Exercise: setting the minimum direct gap of CdTe (zinc blende) by changing the biaxial strain in the (111) plane

In this exercise, we look for the biaxial strain in the (111) plane at which CdTe (zinc blende) has a minimum direct gap of 1.064 eV, to within 0.009 eV. The calculations use r2SCAN in VASP. Keep in mind that runs exist for -1, 0, +1 and +2 % only.

Our first run is at 0 %. The result is 1.156 eV. The value lies above the target, and one run alone does not show the direction. So we also calculate at -1 % and get 1.157 eV. The result moved away from the target, so we switch sides and calculate at +2 %. It gives 0.970 eV. We know the target lies between the results at 0 % and +2 %. So we calculate at +1 %, between these two, and obtain 1.058 eV. That is close enough to the target of 1.064 eV, and we stop after four runs.